For BeCdSeS (P3m1), the aim was to find the biaxial strain in the (0001) plane at which the volume per atom reaches 20.074 Å³, to within 0.030 Å³. The calculations were made with PBEsol in Quantum ESPRESSO 7.5. Please keep in mind that the runs are restricted to -2.25, -1.5, -0.75 and 0 %.

At 0 %, the first calculation gave 20.539 Å³. With the result too high, I relied on the fact that stretching a crystal usually gives it more volume. That points towards −1.5 %, which gave 20.087 Å³. As this is within the tolerance, no further runs were needed. The search took two runs in total.